Target: a mean nearest-neighbour distance of 2.610 Å for YSi2 (P6/mmm), within 0.003 Å. Calculations with LDA in CP2K search over biaxial strain in the (0001) plane. Available settings for runs: 0, +1, +2 and +3 %, and none in between.

Run one: 0 %, with 2.555 Å. The value so far is too low. Since stretching a crystal usually moves its atoms apart, the next run uses +2 %, which gives 2.592 Å.

A linear estimate from the last two runs puts the target near +3.0 %. The closest setting, +3 %, yields 2.610 Å. That is close enough to 2.610 Å, within tolerance, so no further run is made.